Finding the pressure that gives Mn3Ge (P6_3/mmc) its target maximum atomic spin moment

This memo tracks a search: for Mn3Ge (P6_3/mmc), what pressure brings the maximum atomic spin moment to 1.277 μB within 0.010 μB? Each run uses PBEsol in GPAW. Keep in mind that the calculations can only be done at 0, 4, 8, 12 and 16 GPa.

At 16 GPa, the first result is 1.212 μB.

Too low at the very first setting, which was already at the edge of the range. So the search can only continue on one side, and 12 GPa is the next stop. It returns 1.272 μB.

That result is within the tolerance, which wraps up the search after two runs.